Goal: a bulk modulus of 89.6 GPa, within 5.0 GPa, among 12 crystals that contain scandium. Method MACE-MPA-0, program MACE, one crystal per run. From earlier calculations, volume per atom is already available for each candidate:

| candidate | structure | volume per atom (Å³) |
|---|---|---|
| Sc5Al3N8 | P-6m2 | 12.201 |
| Y2Sc2AlInSb6 | P2/m | 27.523 |
| Sc3AlN4 | C2/m | 10.766 |
| Y2Sc3N5 | I4/mmm | 12.955 |
| Sc3InN4 | Pm-3m | 11.816 |
| ScRuBi2O6 | R3 | 13.520 |
| MgSc2O4 | R3m | 12.455 |
| LaScO3 | C2/c | 13.563 |
| ScAlAu | half-Heusler | 21.224 |
| Sc2AlInO6 | P-6m2 | 12.063 |
| LaYSc2O6 | P-3m1 | 14.538 |
| ScN | zinc blende | 14.727 |

Guide for the search: in earlier results for crystals that contain scandium, bulk modulus mostly falls as volume per atom rises, a larger volume per atom going with a lower bulk modulus. Began with Y2Sc2AlInSb6, which gives 54.9 GPa. Below target, so smaller volume per atom next: ScAlAu, volume per atom 21.224 Å³, gives 68.3 GPa. Estimate by straight line: volume per atom ≈ 11.211 Å³. Next Sc3AlN4 (10.766 Å³): 219.8 GPa. Too high, so the search moves to a larger volume per atom. ScN, with 14.727 Å³, gives 141.8 GPa. Result of the search: none. The target was 89.6 GPa, and the results together with the guiding rule narrowed the volume per atom of the wanted crystal to the range 14.727 Å³ to 21.224 Å³. The untried candidates all lie outside it. Of the four runs made, the one for ScAlAu came nearest, with 68.3 GPa.